## Matching a target shear modulus within crystals that contain gallium

I look for a shear modulus of 26 GPa, within 4 GPa, among 15 crystals that contain gallium. Each candidate is calculated separately with SevenNet-0 in SevenNet 0.13.0. Earlier calculations give the volume per atom of each candidate:

| candidate | structure | volume per atom (Å³) |
|---|---|---|
| NbV5Ga2 | P-4m2 | 14.423 |
| LiGa2 | P6/mmm | 16.902 |
| Hf2GaC | P6_3/mmc | 16.692 |
| Ga3InN4 | Pm-3m | 10.906 |
| Li6Ga5Cd | P3m1 | 15.850 |
| AlGa4PN4 | Imm2 | 13.274 |
| Ga5InSb3As3 | Cm | 27.721 |
| AlGa2As3 | C222_1 | 23.697 |
| AlGaIn2O6 | P-6m2 | 11.619 |
| ZrTa2Ga9 | C2/m | 16.608 |
| GaInSe3 | P6_3/mmc | 25.807 |
| YGa4N5 | R-3m | 10.815 |
| AlGaO3 | R3 | 9.789 |
| Sc2GaInN4 | Cmmm | 11.537 |
| Al2Ga4As3P3 | Cm | 22.202 |

Among crystals that contain gallium, a larger volume per atom has mostly gone with a lower shear modulus in earlier results. This guides my choice.

I start with Hf2GaC. Its shear modulus comes out at 50 GPa.

That is above the target. Next is Al2Ga4As3P3, with a larger volume per atom of 22.202 Å³. Result: 31 GPa.

Linear estimate: the target lies near a volume per atom of 23.652 Å³. The closest remaining candidate is AlGa2As3 (23.697 Å³), which gives 29 GPa.

This is the crystal I was looking for.